A search over strain along [100] under uniaxial stress for a chosen band gap of Nb2O5 (Cmmm)

The aim was to find the strain along [100] under uniaxial stress at which the band gap of Nb2O5 (Cmmm) reached 1.431 eV, within 0.004 eV. This was done with PBE calculations in CP2K. Runs could be performed only at -0.8, 0, +0.8 and +1.6 %.

The first value obtained, at 0 %, was 1.403 eV. Too low a value had been obtained, and with only one run the direction was unclear. At +0.8 %, the second run gave 1.373 eV. A straight line through the last two runs reached the target at about -0.75 %. The nearest available setting was -0.8 %, which gave 1.432 eV. This was within the tolerance, and the search ended there.